Among 14 films with (010) faces, a crystal with an electron affinity of 2.45 eV (tolerance 0.09 eV) is sought. Each candidate is calculated separately with r2SCAN+rVV10 in VASP 6.6.1. The geometries are those obtained from an earlier relaxation with r2SCAN. Table: band gap of each candidate, taken from earlier calculations.

```
candidate,crystal structure,film,band gap (eV)
ZrGeO4(010),Cmmm,10.0 Å,1.2
Si5Sn(010),Imm2,"17.8 Å, H-capped",0.7
RuAs4(010),P2_1/c,10.2 Å,0.2
Cd2HgTe2S(010),Imm2,4.5 Å,1.4
MgPbS2(010),Pmmn,17.1 Å,1.7
BaAg2SnS4(010),I222,7.1 Å,2.0
YScInN3(010),Imm2,7.0 Å,1.6
Ta2O5(010),Pmmn,19.5 Å,1.4
Ge2Sb2Te5(010),Cm,12.0 Å,0.6
LiHC2O2(010),P-1,4.7 Å,3.2
ZrO2(010),P2_1/c,7.8 Å,2.5
GeSnN2(010),Ima2,11.5 Å,0.8
AlGaS3(010),Cc,12.8 Å,2.5
Sc2HfGeO7(010),Cm,13.2 Å,4.4
```

For films with (010) faces, earlier results indicate that band gap and electron affinity mostly move in opposite directions: a larger band gap goes with a smaller electron affinity. This relation is used to select candidates.

1. The search begins with ZrGeO4(010), which gives 6.02 eV.
2. Since the value exceeds the target, the search moves to a larger band gap. Sc2HfGeO7(010), at 4.4 eV, gives 2.51 eV.

This crystal meets the criterion, which concludes the search.